We ask at which pressure the transverse speed of sound of YB2 (P6/mmm) reaches 5.295 km/s, within 0.009 km/s, and answer with PET-OMAD-S calculations in UPET. Runs are available at 0, 4, 8 and 12 GPa and at no other setting.

The search begins at 12 GPa, which gives 5.374 km/s. The opening run at the edge of the range returns a value above the target. That leaves settings on one side only, and 4 GPa comes next, with a result of 5.256 km/s.

From the last two runs, a linear estimate puts the target at about 6.6 GPa. The run at 8 GPa, the nearest available setting, returns 5.296 km/s. The value is close enough to the target, so the search concludes after three runs.

We collect all runs in the following table, in the order in which they are made.

```
pressure (GPa)  transverse speed of sound (km/s)
12                                         5.374
4                                          5.256
8                                          5.296
```